# Pressure as a control on the minimum direct gap of AlAgS2 (I-42d)

We ask at which pressure the minimum direct gap of AlAgS2 (I-42d) reaches 3.707 eV, within 0.006 eV, and answer with HSE12 calculations in VASP. Runs are available at 0, 1, 2 and 3 GPa and at no other setting.

We start at 0 GPa and obtain 3.584 eV. Because the first run sits at an extreme setting and falls short of the target, every remaining candidate lies on one side of it. The next run uses 2 GPa and yields 3.666 eV. From the last two runs, a linear estimate puts the target at about 3.0 GPa. The run at 3 GPa, the nearest available setting, returns 3.706 eV. The run at 3 GPa gives 3.706 eV, which meets the target of 3.707 eV. The search takes three runs.

The table below lists every run described above, in the order we carry them out.

| pressure (GPa) | minimum direct gap (eV) |
|---|---|
| 0 | 3.584 |
| 2 | 3.666 |
| 3 | 3.706 |